**Band gap of Bi3SbTe6 (R3m) as a function of biaxial strain in the (0001) plane**

The target is a band gap of 0.64 eV for Bi3SbTe6 (R3m), to within 0.01 eV. The setting varied is biaxial strain in the (0001) plane, and each run uses r2SCAN in VASP. The geometries used here come from an earlier relaxation with r2SCAN+D3(BJ). The data cover the settings -1.5, -1, -0.5 and 0 % and no others.

The search begins at -0.5 %, with a result of 0.60 eV.

Too low, and with only one point the trend is unknown. A run at -1.5 % gives 0.68 eV.

On a straight line through the previous two results the target falls at about -1.00 %. Running at -1 %, the nearest setting, gives 0.64 eV.

That result meets the target of 0.64 eV within the tolerance, so no further runs are needed.